We seek the biaxial strain in the (0001) plane for which the strain normal to the plane of MnSb (NiAs type) equals −0.58 % within 0.10 %. The calculations are done with PBE using VASP. The set of possible settings was limited to -2, -1, +1 and +2 %.

Run one is at −2 %, with a result of 1.25 %.

The result so far is too high. It is known that a crystal that is stretched in a plane usually gets thinner across it. The next run therefore uses −1 %. It gives 0.60 %.

By a linear estimate, the target lies at roughly +0.8 %. The run is made at +1 %, the nearest available setting. It returns −0.56 %.

The tolerance is met, and the search stops after three runs.

The table below lists all runs described above, in the order in which they were made.

```json
[
  {"strain (%)": -2, "normal strain (%)": 1.25},
  {"strain (%)": -1, "normal strain (%)": 0.60},
  {"strain (%)": 1, "normal strain (%)": -0.56}
]
```